# Determination of the pressure at which Nb3Sb (Pm-3n) attains a prescribed mean nearest-neighbour distance

The following question is considered: at which pressure is a mean nearest-neighbour distance of 2.664 Å obtained for Nb3Sb (Pm-3n), within 0.002 Å? It is answered by calculations with PBEsol in the unnamed plane-wave code. The settings open to calculation are restricted to 0, 3, 6 and 9 GPa.

The search is begun at 0 GPa, where 2.696 Å is obtained.

Because the current result is too high and pressure usually brings the atoms closer together, the search proceeds to 6 GPa. The value found there is 2.669 Å.

The change was in the right sense but insufficient. A run further on, at 9 GPa, follows and yields 2.657 Å.

The search ends without a setting that satisfies the tolerance. The target of 2.664 Å is enclosed by the results for 6 GPa and 9 GPa, two neighbouring settings, and the smaller deviation is found at 6 GPa, where the value is 2.669 Å. Linear interpolation places the target at about 7.2 GPa.